The target was a density of 5.1 g/cm³, within 0.1 g/cm³. The candidates were 11 crystals that contain iodine. I calculated one at a time, with PET-OMAD-S in UPET. For guidance I used the mean atomic mass, which is known for all of them:

| candidate | structure | mean atomic mass (u) |
|---|---|---|
| BaI2 | P-62m | 130.4 |
| BaSrIN | R3m | 91.5 |
| Li4H3I | Pm-3m | 19.7 |
| PtI2 | P2_1/c | 149.6 |
| K4I3Cl | Pm-3m | 71.6 |
| Ag6ICl5 | Cmmm | 79.3 |
| CsNaI2 | P4/mmm | 102.4 |
| Na2HgSI | P4/mmm | 81.1 |
| Na4I3F | Pm-3m | 61.5 |
| Rb4I3F | Pm-3m | 92.7 |
| RbAg2I3 | Cmcm | 113.7 |

The choice follows a trend seen for crystals that contain iodine: where the mean atomic mass is higher, the density is mostly higher too. Na2HgSI came first, with a result of 4.5 g/cm³. That falls short. A crystal with a higher mean atomic mass should help, so I ran Rb4I3F, whose mean atomic mass is 92.7 u. It gave 3.5 g/cm³. The rule of thumb failed for Rb4I3F. Its result moved away from the target, so mean atomic mass doesn't decide everything. The search went on. Since we fell short, the next candidate is BaI2, whose mean atomic mass is higher at 130.4 u. It comes out at 5.4 g/cm³. The last two results, on a straight line, call for a mean atomic mass near 124.4 u. Among the remaining crystals, RbAg2I3 is closest with 113.7 u. Its result was 5.1 g/cm³. The answer is RbAg2I3, with 5.1 g/cm³. I needed four runs in total.